The question is at which pressure the mean nearest-neighbour distance of Cs2InAgBr6 (Fm-3m) reaches 2.8938 Å, within 0.0060 Å. This is answered by calculations with PBEsol in VASP. It should be kept in mind that calculations are possible at 0, 1.5, 3, 4.5 and 6 GPa and at no other settings.

A first calculation was made at 0 GPa, giving 2.9348 Å. The value so far is too high. Since pressure usually brings the atoms closer together, the next run uses 3 GPa, which gives 2.8652 Å. A linear estimate from the last two runs puts the target at about 1.8 GPa. The closest setting available, 1.5 GPa, was used and gives 2.8966 Å. The target of 2.8938 Å is thus met within tolerance, and the search stops here.